How the density of ScInN2 (P3m1) depends on pressure: status of the search

The question for ScInN2 (P3m1) is at which pressure its density reaches 5.63 g/cm³, within 0.04 g/cm³. I am answering it with RPBE calculations in ABINIT. Runs are possible only at 0, 3, 6, 9 and 12 GPa, so the answer has to come from these settings.

At 0 GPa I get 4.98 g/cm³. The value so far was too low. Since pressure raises the density, I moved to 3 GPa, on the side this points to, and obtained 5.10 g/cm³. The change was in the right direction but too small. At 9 GPa, further along, the result is 5.61 g/cm³. This result lies within the tolerance, and I ended the search at this point.